We search for the pressure that brings the mean nearest-neighbour distance of CdS (zinc blende) to 2.55 Å ± 0.01 Å, using SevenNet-l3i5 in SevenNet 0.13.0. Runs are restricted to 0, 2, 4 and 8 GPa, with no intermediate settings possible.

A first calculation at 8 GPa returns 2.48 Å.

The value so far is too low. Since pressure usually brings the atoms closer together, the next run uses 4 GPa, which gives 2.52 Å.

The last step did not go far enough. Continuing in the same direction to 0 GPa yields 2.57 Å.

A straight line through the two latest results crosses the target at roughly 1.6 GPa. With 2 GPa as the nearest available setting, the run gives 2.54 Å.

The tolerance is met, and the search concludes.